Target: an effective electron mass of 0.34 mₑ, within 0.02 mₑ. Candidates: 14 crystals that contain indium. I calculate them one by one with LDA, in CP2K 2026.2. Each candidate's minimum direct gap, taken from earlier calculations, is shown below.

| candidate | minimum direct gap (eV) |
|---|---|
| AlIn3N4 (Pc) | 0.5 |
| InBN2 (P3m1) | 0.9 |
| ScAl2InSe6 (Cm) | 1.0 |
| In4Si3O12 (I-43d) | 1.4 |
| AlIn2N3 (I-4m2) | 0.6 |
| Al2InAs3 (P3m1) | 0.9 |
| Al2InAs3 (Imm2) | 1.1 |
| AlInS3 (P6_3/mmc) | 1.1 |
| ScInO3 (P6_3/mmc) | 2.4 |
| YInAg2Te4 (I-4) | 1.1 |
| ScAl2InAs4 (P3m1) | 1.0 |
| Al2GaIn2P5 (Cm) | 1.5 |
| Al2InAs2P (I-4m2) | 1.2 |
| YAl2Ga2InSb6 (Cm) | 0.4 |

Earlier results for crystals that contain indium show that those with a larger minimum direct gap mostly have a larger effective electron mass. I use this to choose candidates.

Starting with Al2InAs3 (Imm2): 0.08 mₑ. That is below the target. Next is In4Si3O12, with a larger minimum direct gap of 1.4 eV. Result: 0.29 mₑ. A linear estimate gives a minimum direct gap of about 1.5 eV. Among the remaining candidates, Al2GaIn2P5 is closest with 1.5 eV. It gives 0.34 mₑ. This is the crystal I was looking for.